## Control of density of states near the Fermi level in Zr2Cu (I4/mmm) by thickness of a film with (110) faces

We determine the thickness of a film with (110) faces at which the density of states near the Fermi level of Zr2Cu (I4/mmm) reaches 1.35 states/eV per atom to within 0.03 states/eV per atom, using PBEsol calculations in GPAW 26.7.0. No settings other than 4.5, 6.8, 9 and 11.3 Å were included in the calculations.

Starting at 9 Å, we obtain 1.27 states/eV per atom.
As the result lies below the target and the direction of change is not yet known, a second calculation is carried out at 4.5 Å. It gives 1.57 states/eV per atom.
The target lies between the results at 4.5 Å and 9 Å, so the next run is at 6.8 Å, which yields 1.37 states/eV per atom.
The target is reproduced within the tolerance, and the search terminates at this point.